Crystals that contain magnesium: looking for a suitable minimum direct gap

Among 9 crystals that contain magnesium, the aim was to find one whose minimum direct gap is 3.10 eV, give or take 0.20 eV. Each candidate was calculated in turn with PW91, using GPAW 26.7.0. The structures had already been relaxed with PBEsol before any of these calculations. We already have the mean atomic mass for all of them, as listed here.

```json
[
  {"candidate": "MgZnCd2O4", "structure": "P3m1", "mean atomic mass (u)": 47.3},
  {"candidate": "Mg6Te2SeS3", "structure": "P3m1", "mean atomic mass (u)": 48.0},
  {"candidate": "Li2MgC2O6", "structure": "R-3", "mean atomic mass (u)": 14.4},
  {"candidate": "NaMgHBr2", "structure": "P2/m", "mean atomic mass (u)": 41.6},
  {"candidate": "MgF2", "structure": "P4_2/mnm", "mean atomic mass (u)": 20.8},
  {"candidate": "NaMgHCl2", "structure": "P2/m", "mean atomic mass (u)": 23.8},
  {"candidate": "CsMgCl3", "structure": "R-3m", "mean atomic mass (u)": 52.7},
  {"candidate": "MgHgTeSe", "structure": "Pmm2", "mean atomic mass (u)": 107.9},
  {"candidate": "MgSn3O4", "structure": "Pm", "mean atomic mass (u)": 55.6}
]
```

Among crystals that contain magnesium, a higher mean atomic mass usually goes with a smaller minimum direct gap, at least in earlier results. That steered which candidates I picked. First up was MgZnCd2O4, at 0.19 eV. With the result too low, I turned to Li2MgC2O6, which has a lower mean atomic mass (14.4 u), and obtained 5.29 eV. A straight line through the last two results puts the target at a mean atomic mass of about 28.5 u. Of those left, NaMgHCl2 comes nearest with 23.8 u, and it gave 4.57 eV. Fitting a straight line to the last two results gives a mean atomic mass of 43.0 u or so for the target. Among the rest, NaMgHBr2 is closest at 41.6 u, and its value came to 4.01 eV. I've come to the end of the search without finding a match. Going by the results so far and the rule we've been searching by, the crystal we want should have a mean atomic mass between 41.6 u and 47.3 u, but none of the candidates I haven't yet tried falls in that range. Over four runs in all, the nearest I got was NaMgHBr2, at 4.01 eV.